The aim here is to find the share of Na replaced by Zn at which the maximum gap near the Fermi level of Na2Li2TeSe (R3m) reaches 0.95 eV, within 0.05 eV. This is done with calculations using PBEsol in ABINIT. Calculations can only be carried out at the following settings: 0, 7.14, 12.5 and 25 %.

The value at 7.14 %, the first setting tried, is 2.03 eV.

The result lies above the target, but with only one run it is not clear which way to move. A second run at 12.5 % gives 1.46 eV.

The direction was right, but the step was not large enough, so 25 % is tried next and gives 0.98 eV.

This result is close enough to the target of 0.95 eV, and the search stops after three runs.